The question is at which pressure the lattice parameter a of Ga7InSe7S (P3m1) reaches 3.7994 Å, within 0.0060 Å. I answer it with rev-vdW-DF2 calculations in VASP 6.6.1. The available runs cover 0, 1.5, 3, 4.5 and 6 GPa, with nothing in between.

The first result, at 3 GPa, is 3.7298 Å. So far the value comes out too low. I choose 1.5 GPa next because pressure usually shortens the lattice parameters, and it gives 3.7614 Å. A straight line through the last two results points to about −0.3 GPa. I run 0 GPa, the closest setting available, and it gives 3.7972 Å. This lies within the tolerance, so I stop the search.